# Searching crystals of four elements for a given maximum zone-centre phonon frequency without LO shift

Task: among 15 crystals of four elements, identify one whose maximum zone-centre phonon frequency without LO shift is 744.6 cm⁻¹ to within 20.0 cm⁻¹. The maximum zone-centre phonon frequency without LO shift is obtained with SevenNet-l3i5 calculations in SevenNet, one crystal at a time.

The following table lists the mean nearest-neighbour distance for each candidate, taken from earlier calculations.

```
candidate     structure  mean nearest-neighbour distance (Å)
LaDyNi2C4          Amm2                                1.852
ZrHfGe2O8         P-4m2                                1.964
Sc3AlInN5          I4mm                                2.138
Al4Co3Ni2Ru3       P2/m                                2.487
Y2TiCoO6          Fm-3m                                2.066
YNbSi2O8            I-4                                1.752
Bi2TeCl2O         P-4m2                                2.960
Cd4TeSeS2          P3m1                                2.623
Ba2RuSnO6        P4/mmm                                2.226
HfZn2SiO6            R3                                1.893
TaNb2Co7Mo3         R3m                                2.484
Zn2Cd2Se3S           Pm                                2.485
Sr2TiGeO6         P-3m1                                2.088
Sc2Ge3Te3Se3       C2/m                                2.784
La2MnFeSi2        P-4m2                                2.587
```

Earlier results suggest that, for crystals of four elements, a larger mean nearest-neighbour distance usually comes with a lower maximum zone-centre phonon frequency without LO shift, so we choose accordingly.

1. Candidate 1 is TaNb2Co7Mo3, with a maximum zone-centre phonon frequency without LO shift of 353.7 cm⁻¹.
2. Below target, so the next candidate has a smaller mean nearest-neighbour distance. This is Y2TiCoO6, at 2.066 Å, giving 740.9 cm⁻¹.

This is the crystal we were looking for, so the search ends here.